The mean nearest-neighbour distance of Si5Ge (Imm2) depends on the shear strain between [100] and [001]. We look for the shear strain between [100] and [001] at which it equals 2.356 Å, within 0.001 Å. All runs use PBEsol in GPAW. The allowed settings are 0, +1.2, +2.4 and +3.6 %, and no others.

At 0 %, the calculation gives 2.361 Å.

The first setting lies at the end of the range. Its value is too high. So the search continues on the one side that is left, with +1.2 %. This gives 2.360 Å.

The direction is correct. The step was too small, so we try +2.4 %. This gives 2.355 Å.

The value matches the target within the tolerance. The search is complete after three runs.

Here are all the runs in a single table. The rows follow the sequence of the work.

| strain (%) | mean nearest-neighbour distance (Å) |
|---|---|
| 0 | 2.361 |
| 1.2 | 2.360 |
| 2.4 | 2.355 |